## Crystals of three elements with a given effective hole mass

Which of 12 crystals of three elements has an effective hole mass of 0.48 mₑ, within 0.10 mₑ? The effective hole mass is calculated with PBE in VASP, one candidate at a time. Earlier calculations provide the band gap for all candidates, as shown here.

```
candidate                  band gap (eV)
Al3InN4 (P3m1)                      1.32
OsAsP (Pmn2_1)                      0.73
SiPbO3 (cubic perovskite)           1.23
Cu2BrCl (P3m1)                      0.45
Al5InP6 (P31m)                      1.87
Zn2CdTe3 (P3m1)                     0.70
Ta2Pb4O9 (P-3m1)                    2.34
ScAlO3 (Cc)                         4.16
PbClF (P6_3/mmc)                    3.53
K2WO4 (spinel)                      4.77
ZrSi3C4 (P3m1)                      0.73
MgSnP2 (I-42d)                      1.19
```

The candidates are crystals of three elements. Earlier results for crystals of three elements indicate that a larger band gap mostly comes with a larger effective hole mass, and this guides which candidate is tried. The search begins with MgSnP2, whose effective hole mass comes out at 0.25 mₑ. Below target, so a larger band gap is needed. Al3InN4, at 1.32 eV, gives 0.71 mₑ. Too high: the search moves to a smaller band gap, choosing SiPbO3 (1.23 eV). The result is 0.50 mₑ. This matches the target of 0.48 mₑ within the tolerance, so the crystal is the one looked for.